For GeSe (Pnma), we look for the number of layers that gives a band gap of 1.07 eV, to within 0.01 eV. Each run is an LDA calculation in GPAW 26.7.0. The crystal structures used here had been relaxed beforehand with rev-vdW-DF2. We can carry out runs at 1, 2, 3 and 4 layers and at no other settings.

Starting at 3 layers, we find 0.85 eV. This is too low, and a single run does not tell us which way to go. A second run at 1 layer gives 1.07 eV. This is within the tolerance, and the search ends here after two runs.